My aim was to find a crystal among 12 crystals of space group P4/mmm with a net spin moment per atom of 1.144 μB, allowing a deviation of 0.040 μB. Each candidate was calculated separately with PBEsol in Quantum ESPRESSO. I started from earlier calculations of the density of states near the Fermi level, which I collected for all candidates in this table:

```
candidate  DOS within 0.2 eV of the Fermi level (states/eV per atom)
ScInCo6N2                                                      0.642
Hf3VN4                                                         0.486
NbFeSn2O6                                                      0.322
CoPd                                                           1.223
FeNi6Pd                                                        1.127
Mn6ZnGaC2                                                      0.845
Ca2TiFeO6                                                      0.255
Mn2ZnAl                                                        0.686
LaMnAu2                                                        0.652
TiCrCN                                                         0.621
Mg2VFeO6                                                       0.268
CdCoO3                                                         0.552
```

Since earlier results for crystals of space group P4/mmm show that a higher density of states near the Fermi level mostly means a larger net spin moment per atom, I used the density of states near the Fermi level to decide where to look next.

My first calculation was for ScInCo6N2, with a result of 0.533 μB.

To bring the result up, I went to FeNi6Pd, which has a higher density of states near the Fermi level (1.127 states/eV per atom). Its result was 0.860 μB.

Because the result was too low, I looked for a higher density of states near the Fermi level and chose CoPd at 1.223 states/eV per atom. I got 1.118 μB.

That meets the target of 1.144 μB within the tolerance, so this is the crystal I wanted, found after three runs.